The ionisation energy of GeS (single layer) should come to 4.792 eV (tolerance 0.005 eV). The strain along the line at right angles to a shortest lattice vector under uniaxial stress is varied, and each setting is calculated with LDA in CP2K 2026.2. The available settings are -1.2, 0, +1.2 and +2.4 %, and no others can be run.

The first setting tried is 0 %, which gives 4.757 eV.

Since the value is too low and the trend is unknown, a test run follows at -1.2 %: 4.732 eV.

Drawing a straight line through the two latest results points to roughly +1.7 %. At +1.2 %, the nearest setting, the value is 4.791 eV.

Target reached, and the search ends after three runs.